From 12 crystals of space group Amm2, find one with a band gap of 1.583 eV, to within 0.050 eV. Candidates are calculated singly with HSE06 in PySCF 2.15.1. The crystal structures were relaxed beforehand with another method, r2SCAN. For all candidates, the mean atomic mass is given below:

| candidate | mean atomic mass (u) |
|---|---|
| Ga3AlAs4 | 66.98 |
| TiPN3 | 24.17 |
| SiGe7 | 67.06 |
| Ga4As3P | 66.83 |
| AlGa3Sb2As2 | 78.69 |
| Cd2Pb2TeSeS2 | 113.74 |
| Si5Ge2Sn | 50.55 |
| In4As3P | 89.38 |
| HfPN3 | 50.30 |
| ZrPN3 | 32.84 |
| Si3Ge4Sn | 61.69 |
| Si3Ge5 | 55.93 |

For crystals of space group Amm2, earlier results suggest that a higher mean atomic mass mostly comes with a smaller band gap. The candidates are picked with this in mind.

The first candidate is In4As3P, with a band gap of 0.350 eV.

That is too low, so a crystal with a lower mean atomic mass comes next: ZrPN3, with a mean atomic mass of 32.84 u. It gives 1.525 eV.

The straight line through the last two points meets the target at a mean atomic mass near 30.05 u. The candidate closest to this is TiPN3 (24.17 u): 1.564 eV.

Match found. The search is complete after three runs.